The question is at which pressure the Fermi velocity of MnNi (CsCl type) reaches 3.27 ×10⁵ m/s, within 0.01 ×10⁵ m/s. I approached it with PBEsol calculations in VASP 6.6.1. It should be said that the calculations are restricted to 0, 5, 10, 15 and 20 GPa.

At 0 GPa, the calculation gives 3.56 ×10⁵ m/s. Since the starting point was an extreme setting and the result was too high, the search can only move in one direction. The next candidate is 10 GPa, and it yields 3.46 ×10⁵ m/s.

Going further in the same direction, at 20 GPa, the result was 3.27 ×10⁵ m/s. The result is within the tolerance, which ends the search after three runs.

For reference, the table below lists all runs described above, in the order in which they were made.

| pressure (GPa) | mean Fermi velocity (×10⁵ m/s) |
|---|---|
| 0 | 3.56 |
| 10 | 3.46 |
| 20 | 3.27 |